Screening films with (001) faces for a target value of minimum direct gap

Among 9 films with (001) faces, we look for one whose minimum direct gap comes to 0.75 eV within 0.09 eV, calculating the minimum direct gap with PBE in VASP 6.6.1 for one candidate after another. As a starting point, the following table lists the mean nearest-neighbour distance for each candidate, as known from earlier calculations.

| candidate | crystal structure | film | mean nearest-neighbour distance (Å) |
|---|---|---|---|
| SnSe(001) | rock salt | 6.0 Å | 2.73 |
| GeO2(001) | Pa-3 | 9.5 Å | 1.82 |
| Ag2Se(001) | P2_12_12_1 | 3.8 Å | 2.58 |
| SnTe(001) | rock salt | 19.2 Å | 3.02 |
| LuN(001) | rock salt | 14.3 Å | 2.32 |
| MgHf2O5(001) | Cmcm | 10.5 Å | 1.97 |
| ScInO3(001) | C2/m | 19.9 Å | 2.09 |
| NaSb(001) | P2_1/c | 16.7 Å | 3.06 |
| ScGaO3(001) | C2/m | 11.7 Å | 1.89 |

Earlier results for films with (001) faces show that those with a larger mean nearest-neighbour distance mostly have a smaller minimum direct gap. This guides the choice among the candidates.

We begin with MgHf2O5(001), for which the calculation gives 3.79 eV. To bring the result down, a crystal with a larger mean nearest-neighbour distance is chosen, namely SnTe(001) at 3.02 Å, and it yields 0.45 eV. The value is below the target, and the next candidate is therefore SnSe(001), whose mean nearest-neighbour distance of 2.73 Å is smaller. Its result is 0.74 eV. That agrees with 0.75 eV within the tolerance, so this crystal is the one we were looking for.